**Screening crystals of space group P1 for a target Young's modulus**

Calculations with Stillinger-Weber in LAMMPS 22 Jul 2025 were run on one candidate at a time to find which of 11 crystals of space group P1 had a Young's modulus of 88.70 GPa, within 0.80 GPa. The following values of volume per atom, one per candidate, came from earlier calculations.

| candidate | volume per atom (Å³) |
|---|---|
| ZnCd8Hg3Se10S2 | 26.87 |
| Cd4TeSe2S | 28.42 |
| Zn4TeSeS2 | 22.87 |
| ZnCd2HgS4 | 23.59 |
| Zn4Cd6TeSe3S6 | 24.38 |
| Zn2Cd3TeSeS3 | 24.90 |
| Zn4TeSe2S | 23.56 |
| Zn4Cd6Te3SeS6 | 25.43 |
| Zn4Cd8Te4Se3S5 | 26.57 |
| Zn3CdHg2S6 | 22.29 |
| Zn4Hg5Te6S3 | 28.14 |

Candidates were picked using a trend seen in earlier results for crystals of space group P1, where those with a larger volume per atom mostly showed a lower Young's modulus.

Starting with ZnCd2HgS4, the result was 83.64 GPa.

To bring the value up toward the target, Zn4TeSeS2 was taken next for its smaller volume per atom of 22.87 Å³. The result was 92.77 GPa.

A straight line through the last two results put the target at a volume per atom of about 23.19 Å³. Of the remaining candidates, Zn4TeSe2S came nearest, with 23.56 Å³, and it gave 88.62 GPa.

This crystal met the tolerance, and the search ended with it. In total, three runs were made.